### Locating the pressure at which TiSe2 (CdI2 type) reaches a target minimum optical phonon frequency

We want to find the pressure at which TiSe2 (CdI2 type) has a minimum optical phonon frequency of 135.37 cm⁻¹, give or take 1.00 cm⁻¹. The runs use optB88-vdW in CP2K 2026.2. For this question the available settings are 0, 1.5, 3 and 6 GPa. Intermediate values cannot be run.

Our starting point is 0 GPa, which gives 120.26 cm⁻¹.

Because the first run already sat at the end of the range and came out too low, every remaining setting lies on one side of it. We therefore continued with 1.5 GPa and obtained 135.71 cm⁻¹. That is close enough to the target of 135.37 cm⁻¹, and the search stops after two runs.